Target: a mean nearest-neighbour distance of 2.661 Å for CdSe (wurtzite), within 0.001 Å. Variable: biaxial strain in the (0001) plane. Method: SevenNet-0+D3(BJ) in SevenNet 0.13.0. Runs can be made only at -0.75, 0, +0.75 and +1.5 %. Settings in between cannot be run.

A first calculation at 0 % yields 2.654 Å.

Because stretching a crystal usually moves its atoms apart and the current value is too low, the next setting to try is +0.75 %. This yields 2.661 Å.

This lies within the tolerance. The search ends.